We wanted to find the biaxial strain in the (110) plane at which the volume per atom of LaCuSeO (P4/nmm) came to 17.23 Å³, within 0.02 Å³, and answered this with PBEsol calculations in VASP 6.6.1. The available settings were -1.5, -1, -0.5 and 0 %, and no calculations were made between or beyond them.

At 0 %, the first calculation gave 17.43 Å³.

At this stage the value was too high. It is known that stretching a crystal usually gives it more volume. The search therefore continued with −0.5 %, and the result was 17.33 Å³.

The linear estimate from the last two runs was about −1.00 %. The closest setting available was −1 %, and it gave 17.22 Å³.

With the result inside the tolerance around the target of 17.23 Å³, the search finished after three runs.